This brief searches 14 crystals that contain vanadium for a formation energy of -2.613 eV/atom within 0.040 eV/atom. Candidates are calculated one by one with PBE+D3(BJ) in VASP.

The table sets out the mean nearest-neighbour distance of every candidate, as known from earlier calculations.

```
candidate    structure  mean nearest-neighbour distance (Å)
ScVAs2Br2           Pm                               2.5065
TiVS4            P-3m1                               2.3734
VAlSe2S2            Pm                               2.3739
V2TeSe3         Pmn2_1                               2.5074
VCrS4            P-6m2                               2.3051
VW3Te6Se2           Pm                               2.6305
Hf3V2Te2Se8       P3m1                               2.6258
VSn2S6           P-3m1                               2.5083
VSbCl             P3m1                               2.5100
VInAs2I2            Cm                               2.6160
VInSe2O2         P-6m2                               2.4149
VOF3              P4_1                               1.7290
V2TeSe3           P3m1                               2.5089
HfVSe4            P2/m                               2.5493
```

In crystals that contain vanadium, as earlier results show, a higher formation energy mostly accompanies a larger mean nearest-neighbour distance. The search uses this as a guide. Candidate one is ScVAs2Br2: -0.757 eV/atom. Too high, so the search moves to a smaller mean nearest-neighbour distance and takes VOF3, with 1.7290 Å. The result is -2.592 eV/atom. Close enough to -2.613 eV/atom, so this crystal is the one looked for.